I wanted to find out which of 8 niobium vacancies in crystals that contain nitrogen had a defect formation energy of 9.8 eV, within 0.1 eV. The candidates were calculated one at a time with LDA in VASP.

The following table gives the outward shift of the neighbours of the candidates, which had been calculated earlier.

| candidate | crystal structure | defect | mean outward shift of neighbours (Å) |
|---|---|---|---|
| TaNb2N3 | P-6m2 | Nb vacancy, cell of 23 atoms | 0.09 |
| HfNbCN | R3m | Nb vacancy, cell of 27 atoms | 0.07 |
| Nb3Ga3N8 | P-6 | Nb vacancy, cell of 27 atoms | 0.55 |
| TaNbN2 | P-6m2 | Nb vacancy, cell of 35 atoms | 0.10 |
| ZrNbCN | R3m | Nb vacancy, cell of 27 atoms | 0.09 |
| HfNbN2 | P-3m1 | Nb vacancy, cell of 31 atoms | 0.07 |
| NbAlN2 | R-3m | Nb vacancy, cell of 27 atoms | 0.03 |
| Nb3CN2 | R32 | Nb vacancy, cell of 23 atoms | 0.13 |

Since earlier results for niobium vacancies in crystals that contain nitrogen mostly paired a larger outward shift of the neighbours with a higher defect formation energy, this was used to decide which candidate to try. The search began with the Nb vacancy in Nb3CN2. Its defect formation energy came out as 4.7 eV. This was too low, so a crystal with a larger outward shift of the neighbours was chosen next: the Nb vacancy in Nb3Ga3N8, whose outward shift of the neighbours was 0.55 Å. It gave 9.8 eV. The result was within the tolerance, so this crystal was the one looked for.